Which biaxial strain in the (001) plane gives Ta3NbN4O4 (Cm) a volume per atom of 14.30 Å³, to a tolerance of 0.03 Å³? Runs with MACE-MPA-0 in MACE settle the question. Only the settings 0, +1, +2 and +3 % may be used for the runs.

The first calculation, at 0 %, yields 13.95 Å³. The last value was too low, and stretching a crystal usually gives it more volume. Accordingly, +2 % is tried next and yields 14.32 Å³. This falls within the tolerance of the target, so the search ends.